Finding the strain along [010] under uniaxial stress that gives Al4SbAsP2 (Pmm2) a chosen mean nearest-neighbour distance

Aim: find the strain along [010] under uniaxial stress at which Al4SbAsP2 (Pmm2) has a mean nearest-neighbour distance of 2.4196 Å, within 0.0008 Å. Method: LDA, run in GPAW. The available settings are -2, -1, 0, +1 and +2 %, and no others.

The search begins at 0 %, which gives 2.4164 Å. The value so far is too low. Since stretching a crystal usually moves its atoms apart, the next setting is +1 %, on the side this points to. It gives 2.4194 Å. This lies close enough to the target of 2.4196 Å, and the search stops after two runs.